For HfAu2 (I4/mmm), the pressure is sought at which the lattice parameter c equals 8.6668 Å within a tolerance of 0.0050 Å. The calculations use r2SCAN in VASP. At settings other than 0, 3, 6 and 9 GPa, no runs could be done.

A first run is made at 0 GPa. It gives 8.6972 Å. The current result is too high, and pressure usually shortens the lattice parameters. This fixes the side on which the next setting is chosen. At 3 GPa the calculation gives 8.6636 Å. With this value the tolerance is met, and the search is complete.